We sought, among 8 crystals of space group P4mm, a crystal with a shear modulus of 14.91 GPa to within 0.50 GPa. Candidates were calculated one after another with rev-vdW-DF2 using VASP 6.6.1. For each candidate, the formation energy is already available from earlier calculations and is given in the table below.

\begin{tabular}{lr}
\hline
candidate & formation energy (eV/atom) \\
\hline
Cu2SeS & -0.12 \\
ZnPbO2 & -1.18 \\
PbTiO3 & -2.55 \\
Fe2SeS & -0.46 \\
Ni2SeS & -0.30 \\
SnPbO2 & -1.36 \\
GeSnO2 & -1.33 \\
GePbO2 & -1.23 \\
\hline
\end{tabular}

Among crystals of space group P4mm, a higher formation energy has mostly been found together with a lower shear modulus in earlier results, and the selection of candidates was guided accordingly. We began with GeSnO2, for which the shear modulus is 23.53 GPa. The value lies above the target. The next candidate, Fe2SeS, has a higher formation energy of -0.46 eV/atom and gives 27.66 GPa. The value for Fe2SeS departs further from the target, against the expected trend, so the formation energy evidently does not determine the outcome alone. With the value above the target, the search moved to Cu2SeS, a crystal with a higher formation energy (-0.12 eV/atom), which gives 13.16 GPa. Linear estimation from the two most recent results points to a formation energy of about -0.16 eV/atom. Among the remaining crystals, Ni2SeS, with -0.30 eV/atom, is closest and gave 14.51 GPa. With the tolerance met, this crystal is identified as the one sought.